Problem: from 12 crystals that contain cadmium, find a crystal with a minimum direct gap of 0.9 eV (tolerance 0.1 eV). The minimum direct gap is computed with r2SCAN+D4 in VASP 6.6.1 for one candidate at a time. Before these calculations, the structures had been relaxed with a different method, PBEsol. The mean atomic mass of each candidate is known beforehand. The values are:

```
candidate,mean atomic mass (u)
Zn2Cd5Se6S (R3m),85.62
Mg2ZnCdO4 (P4mm),36.30
CaZnCd2O4 (Amm2),49.28
BaCd2Sb2 (P-3m1),121.13
Cd3Se3O10 (P2_1),45.88
Cd3Te3O10 (P2_1),55.00
AlInCdO4 (R3m),45.46
Cd3Te2Se (C2),111.90
Cd4HgSe5 (R3m),104.51
Cd5TeSe4 (I-4m2),100.55
CdO (wurtzite),64.20
CdTe (zinc blende),120.00
```

For crystals that contain cadmium, earlier results suggest that a higher mean atomic mass usually comes with a smaller minimum direct gap, so the choice follows that trend.

The calculation for Cd3Se3O10, the first candidate, gives a minimum direct gap of 3.8 eV.

A candidate with a higher mean atomic mass should bring the value down. The next one is BaCd2Sb2, whose mean atomic mass is 121.13 u, and it gives 0.3 eV.

A straight line through the last two results puts the target at a mean atomic mass of about 108.23 u. Of the remaining candidates, Cd3Te2Se comes nearest (111.90 u) and gives 0.7 eV.

Linear estimate from the last two results: the target should lie at a mean atomic mass near 107.29 u. The closest remaining candidate is Cd4HgSe5, with 104.51 u. Its result is 0.5 eV.

The result for Cd4HgSe5 departs from the expected trend and takes the value away from the target, so the mean atomic mass cannot be all that matters. The search continues. A candidate with a lower mean atomic mass should bring the value up. The next one is Zn2Cd5Se6S, whose mean atomic mass is 85.62 u, and it gives 1.2 eV.

The last two points, taken on a straight line, give about 93.72 u as the mean atomic mass for the target. The nearest remaining crystal is Cd5TeSe4, at 100.55 u, and it yields 0.9 eV.

This crystal is the one sought, and the search ends.